CdI2 (single layer), film height. Want 3.39 Å, within 0.01 Å. Will scan biaxial strain in its plane. r2SCAN calculations in VASP 6.6.1. The available settings are 0, +1, +2 and +3 %. Nothing in between can be run.

First run at +3 %: 3.32 Å.

Too low at the first run, which sat at the edge of the settings. So we can only go one way. The next run uses +2 %. Result: 3.36 Å.

By a straight line through the last two points, the target lies at about +1.2 %. The run at +1 %, the closest setting available, gives 3.40 Å.

This meets the target of 3.39 Å. Done after three runs.